Using LDA in SIESTA 5.4.2, I searched for the pressure at which Fe2CoNi (Cm) has a Fermi velocity of 2.410 ×10⁵ m/s, with a tolerance of 0.006 ×10⁵ m/s. All structures had first been relaxed with PBE, and these relaxed structures were then used for the calculations. In practice, runs were possible at the following settings and no others: 0, 2.5, 5 and 10 GPa.

Starting at 0 GPa gives a value of 2.433 ×10⁵ m/s. The first run used the setting at one end of the available range, and the value it gave was too high. This meant that only the settings on one side of it were left to try, so the next run used 2.5 GPa, which gave 2.414 ×10⁵ m/s. This lies close enough to the target of 2.410 ×10⁵ m/s, and the search was therefore stopped after two runs.